## AgGaS2 (I-42d): uniaxial stress controlled by strain along [001] under uniaxial stress

At what strain along [001] under uniaxial stress does AgGaS2 (I-42d) have a uniaxial stress of -0.349 GPa, within 0.050 GPa? Calculations with r2SCAN in the unnamed code answer this. Runs exist for -1.5, -0.75, +0.75 and +1.5 % only.

The first run, at +0.75 %, gives 0.246 GPa. So far the result is too high, and more stretching needs more tensile stress. The search therefore moves to -1.5 %, which gives -0.472 GPa. With the target bracketed by -1.5 % and +0.75 %, a run at -0.75 % follows and yields -0.243 GPa. The search ends without a match. The target of -0.349 GPa falls between the results for -1.5 % and -0.75 %, two neighbouring settings, and neither is within the tolerance. -0.75 % is closer, with -0.243 GPa, and a straight line between the results meets the target at about -1.10 %.